Determination of the biaxial strain in its plane that sets the film height of GeBi2Te4 (single layer)

The task is to find the biaxial strain in its plane at which the film height of GeBi2Te4 (single layer) reaches 11.072 Å, within 0.040 Å. This is determined by calculations with PBE in CP2K. Only the settings 0, +1, +2 and +4 % can be run.

A first calculation at 0 % yields 11.412 Å.

Because the first run was made at an end setting and gave a value above the target, the search can continue on one side only. The next run uses +2 % and gives 11.211 Å.

A straight line through the last two runs reaches the target at about +3.4 %. The nearest available setting is +4 %, which gives 10.997 Å.

Settings +2 % and +4 % are adjacent among those available, and the target of 11.072 Å lies between their results. Neither result is within the tolerance. The closest is that of +4 %, at 10.997 Å. Linear interpolation between the two results reaches 11.072 Å at about +3.3 %.